The aim was to find the strain along [0001] under uniaxial stress that brings the mean nearest-neighbour distance of Al2GaN3 (P3m1) to 1.9248 Å, within 0.0007 Å. The calculations used SevenNet-0 in SevenNet. The calculations are limited to 0, +1, +2 and +3 %.

The initial run at 0 % resulted in 1.9146 Å.

So far the result is too low. It is known that stretching a crystal usually moves its atoms apart. The search therefore moves to +1 %. There the value is 1.9215 Å.

The direction was right, but the step too small. We therefore continued to +2 % and obtained 1.9247 Å.

This meets the tolerance. In total, the search required three runs.